Goal: find the share of Si replaced by Ti at which the mean nearest-neighbour distance of SiO2 (P6_3/mmc) equals 1.607 Å to within 0.008 Å. Method: r2SCAN calculations in VASP. Runs can be done at 0, 25, 50, 75 and 100 %, and at no other setting.

The first run, at 50 %, gives 1.649 Å. The value is above the target. With only one run we cannot tell which way to move, so we try 25 %. The result is 1.623 Å.

The linear estimate from the last two runs is about 10 %. At 0 %, the nearest available setting, the result is 1.603 Å. This is within the tolerance, so the search ends.

For reference, the runs described so far are given below in the order of calculation.

```
share replaced (%)  mean nearest-neighbour distance (Å)
50                                                1.649
25                                                1.623
0                                                 1.603
```